At which pressure does SiC (wurtzite) have a density of 3.31 g/cm³? A deviation of up to 0.01 g/cm³ is accepted. The search uses optB88-vdW calculations run in SIESTA. Runs are possible only at the following settings: 0, 5, 10 and 15 GPa.

At 0 GPa, the first run gives 3.10 g/cm³. Status: the value is too low. Known relation: pressure raises the density. Next setting: 10 GPa. Result: 3.24 g/cm³. The last two results define a straight line. It meets the target near 15.0 GPa. The next run is at 15 GPa, the nearest available setting, and gives 3.31 g/cm³. This matches the target of 3.31 g/cm³ closely enough. The search ends.